### Finding the strain along [100] under uniaxial stress that gives TaNbCoRu5 (Immm) its desired volume per atom

At which strain along [100] under uniaxial stress does the volume per atom of TaNbCoRu5 (Immm) reach 14.471 Å³, within 0.020 Å³? Calculations with PBE in the unnamed code are used to answer this question. Within this study, a crystal can be computed at -3, -1.5, 0, +1.5 and +3 % only.

A first calculation at 0 % yields 14.381 Å³. It is well established that stretching a crystal usually gives it more volume. As the current result was too low, the setting +3 % was the sensible next choice, and it returned 14.561 Å³. Drawing a straight line through the last two points places the target near +1.5 %. The run is made at +1.5 %, the nearest possible setting, and returns 14.471 Å³. The result falls within the tolerance, which concludes the search.